## Finding the biaxial strain in the (001) plane that gives Zr2HfTiO8 (P2/m) a target minimum direct gap

We determine the biaxial strain in the (001) plane at which Zr2HfTiO8 (P2/m) has a minimum direct gap of 2.42 eV. The tolerance is 0.01 eV. Calculations use PBEsol as implemented in the unnamed code. Calculations are available only at -1, 0, +1 and +2 %.

At 0 %, the first calculation yields 2.46 eV. This is above the target. We probe a second setting, +2 %, to find the trend. The result is 2.40 eV. A linear estimate from the last two runs points to about +1.3 %. We run the closest available setting, +1 %. This yields 2.43 eV. This agrees with the target within the tolerance, and the search ends.

All runs are listed below in the order in which they were made.

| strain (%) | minimum direct gap (eV) |
|---|---|
| 0 | 2.46 |
| 2 | 2.40 |
| 1 | 2.43 |